**Selection of crystals of space group Cm that contain sulfur by Debye temperature**

The aim is to identify, among 11 crystals of space group Cm that contain sulfur, a crystal whose Debye temperature is 189 K within 2 K. Calculations with PBEsol in the unnamed code are performed on one candidate at a time. Earlier calculations provide the volume per atom of each candidate, as listed in the following table.

| candidate | volume per atom (Å³) |
|---|---|
| Cd6SeS5 | 25.2 |
| ZnCd3HgS5 | 23.6 |
| Cu2HgGeTeSeS2 | 22.3 |
| Cu2HgSiSe3S | 21.2 |
| Zn2AlAgSe3S | 22.3 |
| CaMg2ZnCd2S6 | 23.8 |
| Cd2SeS | 26.4 |
| Mg2Zn4Te3S3 | 24.7 |
| Mg2Cd2Te3S | 30.8 |
| Ge3Sn3Te3SeS2 | 25.5 |
| Mg2ZnHgTe3S | 29.3 |

Prior results for crystals of space group Cm that contain sulfur suggest that the Debye temperature is mostly lower where the volume per atom is larger, and the search makes use of this relation. The first calculation concerns Cu2HgSiSe3S and yields a Debye temperature of 250 K. The value lies above the target. The next candidate is therefore Cd2SeS, with a larger volume per atom of 26.4 Å³, and its calculation yields 197 K. Since the value exceeds the target, the search turns to a crystal with a larger volume per atom, namely Mg2ZnHgTe3S (29.3 Å³). The result is 188 K. With this value the search is complete, as this crystal meets the requirement.